The search concerned 12 crystals of three elements. A formation energy of -1.870 eV/atom, with a tolerance of 0.090 eV/atom, was to be found, and the candidates were calculated one at a time at the PBE+U level with VASP 6.6.1.

The candidates are listed below together with their volume per atom, taken from earlier calculations.

| candidate | structure | volume per atom (Å³) |
|---|---|---|
| Eu3Ga2Fe6 | Im-3m | 17.4 |
| Fe2Te3O9 | P6_3/m | 16.3 |
| Eu2OsRe3 | P6_3/mmc | 19.2 |
| VSbO4 | I4_1md | 11.5 |
| EuZn3Sn8 | I4_1/amd | 27.0 |
| LiCr8O13 | R-3 | 11.1 |
| Mn2CO4 | Fddd | 10.1 |
| Fe2Ag4O5 | Fddd | 13.8 |
| EuCo9Ge2 | I4_1/amd | 13.0 |
| EuVSi3 | P6_3/mmc | 17.8 |
| GdAl4Co | Pmma | 17.3 |
| Na2CoF4 | P2_1/c | 15.5 |

For crystals of three elements, it was found earlier that the formation energy is mostly higher where the volume per atom is larger. This trend is used in selecting candidates.

The first candidate was EuCo9Ge2, for which a formation energy of -0.050 eV/atom was obtained. Since the last result was too high, a candidate with a smaller volume per atom was taken. For Mn2CO4 (10.1 Å³), -1.849 eV/atom was obtained. The target of -1.870 eV/atom is met by Mn2CO4, with -1.849 eV/atom. The search required two runs.